### Search over share of Zn replaced by Be for a given volume per atom of ZnS (zinc blende)

The question addressed here is which share of Zn replaced by Be gives ZnS (zinc blende) a volume per atom of 14.7 Å³, to within 0.3 Å³. Runs are carried out with PBE in ABINIT 10.8.3. Only the settings 0, 25, 50, 75 and 100 % are available for these runs.

Run one is made at 75 % and gives 15.8 Å³. This is above the target, and a single run does not show which way to move, so a second run is made at 50 %. It gives 17.2 Å³.

On a linear estimate from the two most recent runs, the target lies near 95 %. A run at 100 %, the nearest available setting, gives 14.5 Å³. This is within tolerance of the target, so the search ends here.